Which of 16 crystals of three elements has an effective hole mass of 1.136 mₑ, within 0.040 mₑ? To find out, the effective hole mass is calculated with GLLB-SC in GPAW, one candidate at a time. Before these calculations, the crystal structures had been relaxed with a different method, r2SCAN. What earlier calculations tell us about the minimum direct gap of the candidates is summarised in this table.

```
candidate     structure  minimum direct gap (eV)
Al5GaAs6             Cm                     2.58
MgHCl          P6_3/mmc                     6.69
Zn2SeS              R3m                     2.62
TaCuN2             R-3m                     2.16
Cd5HgS6              Cm                     1.83
Ba3SeS2           P-3m1                     4.42
HfSnO4           P4/mmm                     2.90
BaSrSn     half-Heusler                     1.03
Zn2CdTe3         C222_1                     1.66
SrCaS2           P4/mmm                     4.85
ZrCoBi     half-Heusler                     2.20
PbZrO3             Amm2                     5.03
Si14GeSn          P-42m                     0.62
CsTlF3            Fm-3m                     3.86
Si2Ge2Sn             Cm                     0.82
CdSnO3             Pnma                     2.63
```

The choice is guided by a trend seen in earlier results for crystals of three elements: those with a larger minimum direct gap mostly have a larger effective hole mass as well.

First in line is Si2Ge2Sn, with a calculated effective hole mass of 0.118 mₑ. The result falls short, which calls for a crystal with a larger minimum direct gap. The choice falls on Ba3SeS2, at 4.42 eV, and the calculation gives 0.683 mₑ. Since the value is below the target, the search moves to a crystal with a larger minimum direct gap, namely MgHCl (6.69 eV), which gives 1.112 mₑ. The result sits close enough to the target to settle the matter, and the search ends with this crystal after three runs.